**Screening of crystals that contain tellurium for a given mean nearest-neighbour distance**

The goal is a crystal with a mean nearest-neighbour distance of 2.57 Å, within 0.02 Å. The candidates are 14 crystals that contain tellurium. We compute them one after another with PET-OMat-S+D3(BJ) in UPET.

We list the candidates together with their known mean atomic masses.

| candidate | mean atomic mass (u) |
|---|---|
| CdHg2Te3 (Imm2) | 149.4 |
| Zn5TeSe4 (I-4m2) | 77.0 |
| LiInBi8Te14 (P2/m) | 149.2 |
| Bi2Sb2Te3S3 (R3m) | 114.0 |
| Mo2TeSe3 (Cm) | 92.7 |
| Zn4TeS3 (P-4m2) | 60.7 |
| WMoTe2Se2 (P3m1) | 115.5 |
| Al5Ga3Te2Se3S3 (P3m1) | 58.3 |
| Hg5Te3Se2 (C2) | 154.4 |
| W3MoTeSe4S3 (Pm) | 98.9 |
| AlGa3Ag4Te4Se4 (C2) | 93.4 |
| Sb3AsTe4Se2 (Pm) | 110.9 |
| Cd4TeSe3 (P3m1) | 101.8 |
| GaTe (P-6m2) | 98.7 |

The choice of candidates follows a trend in earlier results for crystals that contain tellurium. There, a higher mean atomic mass mostly comes with a larger mean nearest-neighbour distance. We start with LiInBi8Te14, which gives 3.05 Å. Since the value is above the target, we try Zn5TeSe4, with a lower mean atomic mass of 77.0 u. This gives 2.48 Å. We draw a straight line through the last two results. It places the target near a mean atomic mass of 88.4 u. The nearest remaining candidate, Mo2TeSe3 at 92.7 u, gives 2.56 Å. With this result inside the tolerance, the search identifies this crystal and stops.